For Co7PtSiGe7 (Cm), runs with r2SCAN+rVV10 in the unnamed plane-wave code search for the biaxial strain in the (010) plane that brings the volume per atom to 12.892 Å³, within 0.005 Å³. Sampling is restricted to -3, -2, -1 and 0 %, with nothing in between.

The search begins at 0 %, with a result of 12.996 Å³. The value so far is too high. Since stretching a crystal usually gives it more volume, the next run moves to -1 %, which gives 12.931 Å³. From the last two results, a straight line suggests roughly -1.6 %. The nearest choice is -2 %, which gives 12.889 Å³. This falls within the tolerance, so the search for 12.892 Å³ ends with three runs.

The table gives every run in order of execution.

| strain (%) | volume per atom (Å³) |
|---|---|
| 0 | 12.996 |
| -1 | 12.931 |
| -2 | 12.889 |